Finding the right share of Na replaced by Li for a chosen lattice parameter a in NaI (rock salt)

At which share of Na replaced by Li does the lattice parameter a of NaI (rock salt) reach 6.0002 Å, within 0.0200 Å? Calculations with r2SCAN in VASP 6.6.1 can answer this. Runs were possible at a fixed set of settings only. These were 0, 25, 75 and 100 %.

The search begins at 25 %, with a result of 6.3600 Å.

That is too high. One run does not show which way to go, so we try 75 %. It gives 6.1430 Å.

We keep going the same way, to 100 %. That gives 5.9960 Å.

The target is reached, and the search ends after three runs.

To hit 6.0002 Å exactly, the setting would be roughly 99.3 %, judging by interpolation between the runs.